### Matching a required minimum direct gap within crystals of four elements

This memo records a search among 8 crystals of four elements for a minimum direct gap of 3.8 eV within 0.1 eV, calculating one candidate at a time with r2SCAN in VASP 6.6.1. For each candidate, formation energy is already available from earlier calculations:

\begin{tabular}{lrr}
\hline
candidate & structure & formation energy (eV/atom) \\
\hline
Y4HfGe3O14 & R-3m & -3.16 \\
HfTiGe2O6 & Amm2 & -2.49 \\
KScPb2S6 & Amm2 & -0.81 \\
CsScNb2O7 & P4/mmm & -2.87 \\
ScAlGa2O6 & Cm & -2.77 \\
Cu2AgPSe4 & I-42m & -0.20 \\
Mg2Cd3Hg3Se8 & P222 & -0.73 \\
LuAlGa2S6 & R3 & -1.16 \\
\hline
\end{tabular}

For crystals of four elements, earlier results show that those with a higher formation energy mostly have a smaller minimum direct gap. The next candidate is chosen on this basis. The first candidate is Mg2Cd3Hg3Se8, with a minimum direct gap of 0.8 eV. The result is below the target, so the next candidate has a lower formation energy: Y4HfGe3O14, at -3.16 eV/atom. It gives 4.4 eV. A straight line through the last two results places the target at a formation energy of about -2.75 eV/atom. Of the remaining candidates, ScAlGa2O6 is nearest, at -2.77 eV/atom, and gives 3.8 eV. This crystal is the one sought. The search is complete.